# Determination of the biaxial strain in the (110) plane yielding a specified band gap for ZnSiAs2 (I-42d)

For ZnSiAs2 (I-42d), the biaxial strain in the (110) plane that brings the band gap to 1.61 eV within 0.04 eV was sought through calculations with HSE06 in VASP. Runs are restricted to the settings -3.6, -2.4, -1.2 and 0 %.

A first run was made at 0 % and gave 1.82 eV. With the first run placed at the end of the range and its value found to be too high, the settings on one side were excluded. The calculation at -2.4 % followed and gave 1.50 eV. By a linear estimate, the target is reached at about -1.6 %. The run at the nearest setting, -1.2 %, yielded 1.69 eV. Between -2.4 % and -1.2 %, two neighbouring settings, the target of 1.61 eV is passed, but neither result lies within the tolerance. The nearer one belongs to -1.2 % and amounts to 1.69 eV. On a straight line between the two, the target would be reached at about -1.7 %.